The target is a density of 2.75 g/cm³, within 0.10 g/cm³, and the candidates are 13 crystals that contain aluminium. Calculations with PET-MAD-S 1.6+D3(BJ) in UPET 0.3.1 are run for one candidate after another.

The candidates are listed below together with their mean atomic mass, which does not need to be calculated.

\begin{tabular}{lrr}
\hline
candidate & structure & mean atomic mass (u) \\
\hline
Al2Ga8Sb6AsP3 & P1 & 75.5 \\
AlGa2As3 & Cmc2\_1 & 65.2 \\
ZnAl2P2I2 & Fmm2 & 62.2 \\
Al6As5P & P3m1 & 47.3 \\
Y6ScAlN8 & C2/m & 44.8 \\
Al2CS & R3m & 24.5 \\
AlIn4Sb5 & Imm2 & 109.5 \\
Al3GaSb4 & R3m & 79.7 \\
K2AlF5 & P4/mmm & 25.0 \\
AlGaInN3 & P3m1 & 42.3 \\
AlGaInP3 & P3m1 & 50.7 \\
AlCuS2 & I-42d & 38.7 \\
Al2BP2N & P3m1 & 23.5 \\
\hline
\end{tabular}

Previous results for crystals that contain aluminium point to a common trend, in which candidates with a higher mean atomic mass mostly have a higher density. This trend is used to pick the next candidate. The first crystal to be calculated is Y6ScAlN8, and the result is 5.57 g/cm³. The result is above the target. The search therefore moves to a crystal with a lower mean atomic mass, Al2BP2N (23.5 u), which gives 2.80 g/cm³. The search is complete after two runs, because this crystal matches the target within the tolerance.